## Worked example: which of the crystals of space group P3m1 has the wanted density

The task is to find, among 10 crystals of space group P3m1, a crystal with a density of 6.678 g/cm³, within 0.100 g/cm³. The density is computed for one candidate after another, using r2SCAN+D3(BJ) in VASP 6.6.1.

We already have the mean atomic mass for each crystal. It is shown in the table.

| candidate | mean atomic mass (u) |
|---|---|
| Cd5HgSe3S3 | 91.31 |
| GaInTeSe2 | 94.02 |
| Al2InBP4 | 37.94 |
| NbSn3Se3S5 | 70.52 |
| HfWTeS3 | 97.69 |
| Sc3B5N8 | 18.81 |
| Ga3InSe4 | 79.98 |
| Ga3InS4 | 56.53 |
| Al2InP3 | 43.62 |
| Ga3InTe4 | 104.30 |

For crystals of space group P3m1, earlier results link the mean atomic mass to the density. A higher mean atomic mass mostly comes with a higher density. The search follows this trend. The first candidate is Al2InBP4. Its density comes out as 3.272 g/cm³. That value is too low. A higher mean atomic mass should help, so we try HfWTeS3 (97.69 u). The result is 7.444 g/cm³. We draw a straight line through the last two results. It reaches the target near a mean atomic mass of 86.72 u. The closest candidate left is Cd5HgSe3S3 (91.31 u), which gives 5.645 g/cm³. A straight line through the last two results puts the target at a mean atomic mass of about 94.97 u. Of the remaining crystals, GaInTeSe2 comes nearest, with 94.02 u. It gives 6.144 g/cm³. Consider the range that the search rule and the earlier results allow. The wanted mean atomic mass lies between 94.02 u and 97.69 u. We check the untried candidates against this range. None of them falls inside it. The best result remains 6.144 g/cm³, obtained for GaInTeSe2.